# Search for a target minimum direct gap among films that contain nitrogen

Among 8 films that contain nitrogen, the one with a minimum direct gap of 0.891 eV, within 0.030 eV, is sought. Candidates are calculated one after another with PBEsol, using VASP.

The table below lists the mean nearest-neighbour distance of each candidate as obtained in earlier calculations.

| candidate | crystal structure | film | mean nearest-neighbour distance (Å) |
|---|---|---|---|
| Sc2AlN3(001) | Immm | 18.3 Å | 2.095 |
| AlIn2N3(100) | Cmc2_1 | 10.2 Å | 1.965 |
| YScInN3(100) | C2/m | 14.7 Å | 2.198 |
| GaInN2(11-20) | – | 7 Å, Ga at the surface | 1.932 |
| MgSiN2(100) | Pna2_1 | 10.6 Å | 1.782 |
| In2PN(11-20) | P3m1 | 7.6 Å | 2.205 |
| AlGa2P2N(11-20) | P3m1 | 7.3 Å | 2.115 |
| Sc3InN4(11-20) | R-3m | 8.0 Å | 2.142 |

Previous results for films that contain nitrogen show mean nearest-neighbour distance and minimum direct gap varying in opposite directions in most cases, those with a larger mean nearest-neighbour distance having a smaller minimum direct gap. This was used to direct the search.

For the first candidate, YScInN3(100), the minimum direct gap comes out as 0.525 eV.

This result is too low, so a crystal with a smaller mean nearest-neighbour distance is taken next: Sc2AlN3(001), with 2.095 Å. It gives 0.649 eV.

From the last two results, a linear estimate gives a mean nearest-neighbour distance of roughly 1.894 Å. The nearest remaining candidate, GaInN2(11-20), has 1.932 Å and gives 0.894 eV.

Its value lies within the tolerance, and it is thus the crystal sought.